Calculations with HSE06 in the unnamed plane-wave code are used to find out at which pressure the density of ZnTe (P6_3mc) equals 5.75 g/cm³, to within 0.02 g/cm³. The set of settings for which runs can be carried out is fixed to 0, 1, 2 and 4 GPa.

At 1 GPa, the first calculation gives 5.63 g/cm³. The current result is too low. Since pressure raises the density, the next setting is chosen on the side that corrects this, which is 4 GPa. It gives 5.93 g/cm³. A straight line through the last two runs reaches the target at about 2.2 GPa. The nearest available setting is 2 GPa, which gives 5.74 g/cm³. That is close enough to the target of 5.75 g/cm³, and the search stops after three runs.